# A wanted mean nearest-neighbour distance for GeTe (R3m) by adjusting the pressure

Calculations with r2SCAN in VASP are used to find the pressure at which the mean nearest-neighbour distance of GeTe (R3m) equals 2.780 Å within 0.002 Å. The choice is limited to 0, 1.5, 3, 4.5 and 6 GPa, since calculations are possible at these settings and at no others.

A first run at 0 GPa yields 2.814 Å. It is known that pressure usually brings the atoms closer together. Because the current value is too high, the next run used 3 GPa and obtained 2.796 Å. By a straight line through the last two runs, the target lies at about 5.7 GPa. Taking the nearest setting, 6 GPa, the result is 2.780 Å. Since the result is within the tolerance, the search ends.